**Reaching a target change in volume per atom in CF4 (C2/c) by varying the pressure**

Goal: a change in volume per atom of −27.95 % for CF4 (C2/c), within 0.60 %, by choosing the pressure. Method: SevenNet-0+D3(BJ), run in SevenNet 0.13.0. Runs are available only at 2, 4, 6 and 8 GPa.

At 6 GPa, the first run yields −25.07 %. Too high so far. We cannot yet tell which way to move. The second run, at 2 GPa, yields −15.96 %. A linear estimate from the last two runs points to about 7.3 GPa. The closest setting we can use is 8 GPa. The result there is −27.99 %. This meets the target within the tolerance. The search took three runs.

For reference, the next table gathers all of these runs in the order in which they were done.

\begin{tabular}{lr}
\hline
pressure (GPa) & change in volume (\%) \\
\hline
6 & -25.07 \\
2 & -15.96 \\
8 & -27.99 \\
\hline
\end{tabular}